I want to find the biaxial strain in the (0001) plane at which ZnHgSeS (R3m) has a minimum direct gap of 1.48 eV, to within 0.01 eV. The runs use PBE0 in VASP 6.6.1. These calculations start from structures relaxed earlier with PBEsol. The setup allows runs at -3, -1.5, 0, +1.5 and +3 %, with no settings in between or beyond these.

First run: at 0 %, the value is 1.42 eV. Too low so far. Since a single run gives no direction, a second one follows at -1.5 %, with 1.36 eV.

Linearly, the last two runs point to about +1.5 %. The run at +1.5 %, as close as the settings allow, gives 1.46 eV. That moved toward the target without reaching it. Going further, to +3 %, gives 1.48 eV. With this result inside the tolerance, the search is complete after four runs.